Screening crystals that contain gallium for a target minimum direct gap

In this protocol the minimum direct gap of 12 crystals that contain gallium is calculated one crystal after the other with SCAN in GPAW until one of them reaches 1.529 eV within 0.100 eV. Before these calculations, the crystal structures had been relaxed with PBE.

For every candidate the mean atomic mass is known in advance, and it is given in the table below.

| candidate | mean atomic mass (u) |
|---|---|
| AlGaInAs3 (P3m1) | 72.7 |
| AlGaInP3 (P3m1) | 50.7 |
| Ga8As7P (Cm) | 69.6 |
| Al2Ga3InAs6 (Cm) | 69.0 |
| Al2GaSb2As (Pm) | 73.7 |
| ScGaN2 (C2/m) | 35.7 |
| GaInAsP (Pmm2) | 72.6 |
| Al3GaS6 (R3) | 34.3 |
| Al2GaInSb4 (Pm) | 90.7 |
| Sc2AlGaO6 (R3) | 28.3 |
| Ga3As2P (I-4m2) | 65.0 |
| AlGa2InO6 (Cm) | 37.7 |

Since earlier results for crystals that contain gallium show a smaller minimum direct gap mostly accompanying a higher mean atomic mass, this relation serves as a guide in the search. The first candidate is Sc2AlGaO6, for which the minimum direct gap comes out as 5.082 eV. Since the result lies above the target, we turn to a crystal with a higher mean atomic mass, namely Al2GaSb2As at 73.7 u. It gives 0.590 eV. The straight line through the last two results hits the target near 64.2 u in mean atomic mass. Of the crystals left, Ga3As2P is nearest, with 65.0 u. It comes out at 0.935 eV. By a straight line through the last two results, the target lies near a mean atomic mass of 50.0 u. AlGaInP3 comes closest among the rest (50.7 u) and gives 1.356 eV. From the last two results on a straight line, the target lies at about 44.8 u in mean atomic mass. The run on AlGa2InO6 (37.7 u) gives 2.686 eV. With the target set at 1.529 eV, the computed values and the rule behind the search indicate that the crystal sought should have a mean atomic mass somewhere between 37.7 u and 50.7 u. None of the untried candidates lies in that range, so the search ends after five runs. The result that came nearest was 1.356 eV, obtained for AlGaInP3.